Let me now determine at which pressure the maximum zone-centre phonon frequency without LO shift of FeNi (CsCl type) equals 226.6 cm⁻¹ to within 0.9 cm⁻¹. I calculate it with PBE, running GPAW. I can only run the calculation at 0, 2.5, 5 and 7.5 GPa, so I will restrict the search to these settings.

I begin at 0 GPa, which gives 208.2 cm⁻¹.

My first run used a setting at one end of the range, and the value came out too low. That leaves settings on one side only, so I try 2.5 GPa next, which gives 214.8 cm⁻¹.

A linear estimate based on the last two runs points to about 7.0 GPa. At 7.5 GPa, the nearest available setting, the result is 226.8 cm⁻¹.

That meets the target 226.6 cm⁻¹ within the tolerance, and I stop.